# Picking from crystals that contain lanthanum the crystal closest to a target longitudinal speed of sound

We look among 13 crystals that contain lanthanum for one whose longitudinal speed of sound is 2.959 km/s, to within 0.100 km/s. Each candidate is calculated separately with PBEsol in VASP 6.6.1. The mean atomic mass is known for all candidates. Here it is:

```json
[
  {"candidate": "La3AlP", "structure": "Pm-3m", "mean atomic mass (u)": 95},
  {"candidate": "LaCu2", "structure": "P6/mmm", "mean atomic mass (u)": 89},
  {"candidate": "LaAlO3", "structure": "R-3c", "mean atomic mass (u)": 43},
  {"candidate": "LaPtBi", "structure": "half-Heusler", "mean atomic mass (u)": 181},
  {"candidate": "LaHg2", "structure": "P6/mmm", "mean atomic mass (u)": 180},
  {"candidate": "LaSc3P4", "structure": "Pm-3m", "mean atomic mass (u)": 50},
  {"candidate": "LaSi", "structure": "Pnma", "mean atomic mass (u)": 83},
  {"candidate": "La4P3Se", "structure": "Pm-3m", "mean atomic mass (u)": 91},
  {"candidate": "KLaO2", "structure": "R-3m", "mean atomic mass (u)": 53},
  {"candidate": "KLaTe2", "structure": "R-3m", "mean atomic mass (u)": 108},
  {"candidate": "NaLi2LaBi2", "structure": "P-3m1", "mean atomic mass (u)": 99},
  {"candidate": "NaLaHf2O6", "structure": "P4/mmm", "mean atomic mass (u)": 61},
  {"candidate": "LaPtSb", "structure": "P-6m2", "mean atomic mass (u)": 152}
]
```

Among crystals that contain lanthanum, a higher mean atomic mass has mostly gone with a lower longitudinal speed of sound in earlier results, so the search uses that. NaLi2LaBi2 first. Its longitudinal speed of sound is 3.431 km/s. Above target. Next is LaPtSb, with a higher mean atomic mass of 152 u. Result: 3.705 km/s. LaPtSb moves us away from the target instead of toward it. The mean atomic mass alone does not settle it. We go on searching. Since that is too high, we pick a crystal with a higher mean atomic mass, namely LaHg2 at 180 u. It gives 2.935 km/s. So this is the crystal we were looking for.